### Searching among crystals that contain carbon for a chosen shear modulus

This search asks which of 12 crystals that contain carbon reaches a shear modulus of 153.9 GPa, with a tolerance of 5.0 GPa. The calculations use PET-OMAD-S in UPET and treat the candidates one by one. We can draw on earlier calculations here, since they give the formation energy of every candidate. The table that follows summarizes them.

```
candidate,formation energy (eV/atom)
Hf4CN2 (Cmme),-1.4454
Ge7Pb3C2 (Cm),0.5481
TiNbC (R3m),-0.6373
Si4Ge2C (Cm),0.1734
TaAlSiC (R3m),-0.2293
HfTaCN (P4/mmm),-1.2764
TiTaSiC3 (C222_1),-0.0221
TiTa5Si3C3 (Cm),-0.4650
Hf2AlC (R-3m),-0.7096
HfTaC (R3m),-0.6381
Hf2TaC2N (P-3m1),-1.2929
HfNbC2 (I4_1/amd),-0.8554
```

For crystals that contain carbon, earlier results suggest that a higher formation energy usually goes together with a lower shear modulus. This gives us a useful hint about which candidate to try next. A first calculation for TiTaSiC3 gives 68.0 GPa. That falls short of the target, so we move to a lower formation energy and calculate HfNbC2 (-0.8554 eV/atom). The result is 155.6 GPa. This crystal therefore meets the target of 153.9 GPa within the tolerance, and the search stops after two runs.